The aim was to identify, among 12 crystals that contain selenium, a crystal whose density is 5.512 g/cm³ to within 0.100 g/cm³, with each candidate calculated in turn by SevenNet-l3i5+D3(BJ) in SevenNet. Each candidate's mean atomic mass, known in advance, is listed below.

```
candidate      structure  mean atomic mass (u)
SnSe2              I-42d                 92.22
GaSe                 R3m                 74.35
GaAuTeSe      I2_12_12_1                118.32
KNaSe       half-Heusler                 47.02
Sn2Se3S             P3m1                 84.40
Sn4SeS7               Cm                 64.85
MoSeS              P-6m2                 68.99
WSeS                P3m1                 98.29
In6TeSe2S3            Cm                 89.22
HfSeS               P3m1                 96.51
Sb2Se3              Pnma                 96.09
Zr2SeS3             P3m1                 59.60
```

Among crystals that contain selenium, a higher mean atomic mass has mostly gone with a higher density in earlier results, and the choice of candidates is guided by this.

We began with KNaSe, whose density comes out as 2.495 g/cm³. As the result is too low, Sn2Se3S was taken next because of its higher mean atomic mass, 84.40 u, and it gives 5.537 g/cm³. As this value agrees with 5.512 g/cm³ within the tolerance, this is the crystal sought, and the search ends here.